For VWN2 (Imm2) we set out to find the thickness of a film with (100) faces at which its surface energy reaches 3.096 J/m², within 0.010 J/m², by calculation with PBEsol in SIESTA 5.4.2. Our runs are restricted to 4.2, 5.6, 7 and 8.4 Å, which means any answer must come from among these points.

A first run at 7 Å yielded 3.145 J/m². That was higher than wanted, but one run could not show which way to go, so we probed at 5.6 Å as well and found 3.160 J/m². Because the last step had led the wrong way, we reversed direction and ran at 8.4 Å, obtaining 3.095 J/m². That is close enough to the target of 3.096 J/m², and no further runs were needed.